### Finding the pressure that gives AlSb (zinc blende) a chosen band gap

The question here is at which pressure the band gap of AlSb (zinc blende) reaches 1.180 eV, within 0.008 eV. We answer it with calculations using revTPSS in VASP. Results can be looked up for the settings 0, 1.5, 3 and 4.5 GPa, but not for any intermediate setting.

The search begins with a run at 0 GPa. The result is 1.235 eV.

The first run was made at an extreme setting, and the result was above the target. Only one side of the range is left to try. With 3 GPa the value is 1.131 eV.

A straight line through the two latest points meets the target at roughly 1.6 GPa, so the next run is at the nearest available setting, 1.5 GPa. It yields 1.182 eV.

With this result the target of 1.180 eV is met, and the search ends.